Poisson's ratio of SiC (wurtzite) as a function of biaxial strain in the (0001) plane

The aim is the biaxial strain in the (0001) plane at which SiC (wurtzite) has a Poisson's ratio of 0.1554, within 0.0030. Runs with PBEsol in Quantum ESPRESSO 7.5 are used to find it. Runs are available only at 0, +1, +2 and +3 %.

The search starts at +1 %, which gives 0.1618.

The value is above the target. To find the direction, a second run is made at +3 %, giving 0.1329.

With the target between the values at +1 % and +3 %, the run at +2 % comes next and gives 0.1477.

The search ends without a match. The target of 0.1554 lies between the results for +1 % and +2 %, which are adjacent settings. Neither is within the tolerance. The nearer one is +1 %, with 0.1618, and linear interpolation puts the target at about +1.5 %.